We searched 8 crystals that contain tungsten for one with a formation energy of -0.9878 eV/atom, within 0.0300 eV/atom, computing the formation energy of each candidate in turn with rev-vdW-DF2 in Quantum ESPRESSO.

The mean atomic mass, already known for every candidate, is listed below.

| candidate | structure | mean atomic mass (u) |
|---|---|---|
| W2TeSe3 | Pmn2_1 | 122 |
| NbW3SeS7 | P3m1 | 79 |
| W4PBr | P4mm | 141 |
| WMo3Te5S3 | Pm | 100 |
| HfWTe4 | P3m1 | 145 |
| TaW3SeS7 | P3m1 | 86 |
| HfWTe2S2 | P-6m2 | 114 |
| WMo3Te7Se | P3m1 | 120 |

In earlier results for crystals that contain tungsten, the formation energy was mostly higher where the mean atomic mass was higher. The search uses this as a guide.

The search began with WMo3Te7Se, with a result of -0.2404 eV/atom. This is too high, so we turned to a crystal with a lower mean atomic mass: NbW3SeS7, whose mean atomic mass is 79 u, gives -0.9627 eV/atom. The result falls within the tolerance, so this is the crystal the search was looking for.